## Searching crystals of space group P-3m1 for a given effective electron mass

Among 10 crystals of space group P-3m1, the search looks for one with an effective electron mass of 0.256 mₑ (within 0.040 mₑ). Each candidate is calculated separately with r2SCAN in GPAW.

The following table collects the band gap of the candidates, as found in earlier calculations.

| candidate | band gap (eV) |
|---|---|
| LaAl2BiO6 | 2.58 |
| K2AgI3 | 3.08 |
| Na2PdC2 | 1.00 |
| CsLiI2 | 4.02 |
| CaMg2N2 | 2.77 |
| CaAl2C2 | 1.16 |
| RbKZrF6 | 7.49 |
| Rb2PtC2 | 1.25 |
| TiSiO4 | 3.76 |
| CsAgCl2 | 3.16 |

The choice of candidates is guided by earlier results for crystals of space group P-3m1. In these, a larger band gap has mostly come with a larger effective electron mass. The search starts with K2AgI3, whose effective electron mass turns out to be 0.334 mₑ. That is above the target. The next candidate therefore has a smaller band gap: CaMg2N2, at 2.77 eV, which gives 0.247 mₑ. It matches the target of 0.256 mₑ, so the search ends here.